## Finding a chosen Fermi velocity among crystals of three elements

Here the question is which of 9 crystals of three elements gives a Fermi velocity of 6.6 ×10⁵ m/s. A deviation of 0.2 ×10⁵ m/s is allowed. The Fermi velocity is calculated candidate by candidate, using PBEsol in Quantum ESPRESSO.

The mean atomic mass is already available for all candidates. The table gives it.

| candidate | mean atomic mass (u) |
|---|---|
| MgCdAg2 (Heusler) | 88 |
| MgAuSb (half-Heusler) | 114 |
| Zr2GaBi (Amm2) | 115 |
| CrMoN2 (R-3m) | 44 |
| TiNbCu2 (P4mm) | 67 |
| VNiP (half-Heusler) | 47 |
| VInGe2 (R3m) | 78 |
| MnFeNi2 (Pmmm) | 57 |
| NiCuRu (P3m1) | 74 |

For crystals of three elements, earlier results link two properties. When the mean atomic mass is higher, the Fermi velocity is mostly higher. The search follows this trend.

Start with NiCuRu. The calculation gives 3.1 ×10⁵ m/s. That is too low. So the next crystal should have a higher mean atomic mass. The choice is MgCdAg2, with a mean atomic mass of 88 u. It gives 13.8 ×10⁵ m/s. Use a straight line through the two latest results. It suggests a mean atomic mass of about 79 u. The nearest candidate left is VInGe2, at 78 u. It gives 4.1 ×10⁵ m/s. In all, three runs were made. None of them gave the wanted crystal. By the rule that guided the search, its mean atomic mass should be between 78 u and 88 u. No untried candidate has a mean atomic mass in that range. The closest value, 4.1 ×10⁵ m/s, was found for VInGe2.